**Searching crystals of space group P4/mmm for a wanted Fermi velocity**

The question here is which of 12 crystals of space group P4/mmm reaches a Fermi velocity of 8.4 ×10⁵ m/s, give or take 0.1 ×10⁵ m/s. We calculated the Fermi velocity one candidate at a time, using revPBE in GPAW.

Earlier calculations give us the mean nearest-neighbour distance of each candidate, listed in the following table.

| candidate | mean nearest-neighbour distance (Å) |
|---|---|
| TiNbC2 | 2.2110 |
| IrRu | 2.7165 |
| NiRu | 2.6065 |
| HfTiN2 | 2.2179 |
| ZrMoC2 | 2.2537 |
| Sc2ZnSi | 2.8848 |
| TiTaC2 | 2.2118 |
| CuRu | 2.5678 |
| AgAuO | 2.2905 |
| TiTaN2 | 2.1746 |
| HfTaMo2 | 2.8287 |
| AgHgO | 2.3167 |

Earlier results for crystals of space group P4/mmm show that those with a larger mean nearest-neighbour distance mostly have a lower Fermi velocity. We used this to guide which candidate to try.

We started with HfTaMo2, which gives 4.5 ×10⁵ m/s.

Since this is too low, the next candidate should have a smaller mean nearest-neighbour distance. We chose ZrMoC2 (2.2537 Å) and got 6.1 ×10⁵ m/s.

The result is too low. TiNbC2, with a mean nearest-neighbour distance of 2.2110 Å, is a candidate with a smaller mean nearest-neighbour distance, and it gives 6.2 ×10⁵ m/s.

The value is below the target, so we picked TiTaN2, which has a smaller mean nearest-neighbour distance (2.1746 Å). Its result is 8.4 ×10⁵ m/s.

This crystal fits the target of 8.4 ×10⁵ m/s, and the search ends after four runs.